The aim was an ionisation energy of 4.62 eV for Ge (diamond), with a tolerance of 0.02 eV, reached by varying the thickness of a hydrogen-capped film with (110) faces. All runs were done in the unnamed code at the PBE level. Runs were available for 6.1, 10.2, 14.3 and 18.3 Å, and only for these.

A first run was made at 14.3 Å. It gave 4.32 eV. Since the result was too low and a single run gave no direction, a second run followed at 6.1 Å. The result was 4.61 eV. This was within the tolerance, and the search ended after two runs.